We look among 9 crystals that contain sodium for a band gap of 2.9 eV within 0.2 eV, calculating one candidate after another with PBE in CP2K. The crystal structures were relaxed beforehand with r2SCAN. Already available for all candidates is the mean atomic mass:

```
candidate   structure  mean atomic mass (u)
BaNa2S2         P-3m1                    49
NaAg4Sb2         R-3m                   100
NaZnF3           Pnma                    29
BaNaZrBiO6     P4/nmm                    56
NaPt4Sb2         R-3m                   150
NaZn3Al        P6/mmm                    49
NaLaZr2O6      P4/mmm                    44
NaLaZrHfO6         Cm                    53
NaLaZr2O6        Imm2                    44
```

Earlier results for crystals that contain sodium show that those with a higher mean atomic mass mostly have a smaller band gap. This guides the choice.

NaZn3Al comes first and yields 0.0 eV.

Too low. Next is NaZnF3, whose mean atomic mass is lower (29 u). Result: 3.9 eV.

Above the target, so a higher mean atomic mass is needed: NaLaZr2O6 (P4/mmm), at 44 u, gives 3.1 eV.

This crystal is therefore the answer, found after three runs.